# Target volume per atom in crystals that contain gallium: candidate search

8 crystals that contain gallium are candidates. Goal: volume per atom 11.92 Å³ within 0.20 Å³. The volume per atom of each is computed in turn with r2SCAN in VASP.

The mean atomic mass of each candidate is already known:

| candidate | mean atomic mass (u) |
|---|---|
| GaIn3AsN3 (Pm) | 66.39 |
| Al5GaSb2As4 (Pmm2) | 62.32 |
| NbGaO4 (C2/m) | 37.77 |
| Al2GaB3As6 (P3m1) | 50.47 |
| TaGaO4 (C2/m) | 52.44 |
| LiGaO2 (Pna2_1) | 27.17 |
| VGaC2 (P6_3mc) | 36.17 |
| GaAgO2 (P6_3/mmc) | 52.40 |

Earlier results for crystals that contain gallium show that those with a higher mean atomic mass mostly have a larger volume per atom. This guides the choice of candidates.

1. Starting with Al2GaB3As6, the calculation gives 18.16 Å³.
2. Above target. VGaC2, whose mean atomic mass is lower at 36.17 u, gives 12.08 Å³.

With a target of 11.92 Å³, this crystal meets the criterion, and no further crystals are needed.